# Which pressure gives SnO (Cmc2_1) the minimum direct gap we want?

At which pressure does the minimum direct gap of SnO (Cmc2_1) reach 1.66 eV, within 0.01 eV? I answer this with SCAN calculations in VASP 6.6.1. I took crystal structures that had already been relaxed with PBE+D3(BJ). You can choose among 0, 0.5, 1 and 2 GPa, since these are the settings at which runs can be done.

I start at 0 GPa and get 1.81 eV. My first run already used a setting at one end of the range, and its value came out too high. That leaves only settings on one side, so I try 0.5 GPa next. It gives 1.77 eV.

By a straight line through the two most recent points, the target lies at about 1.88 GPa. At 2 GPa, the closest setting I can use, I get 1.67 eV. This meets the target of 1.66 eV within the tolerance, and the search stops.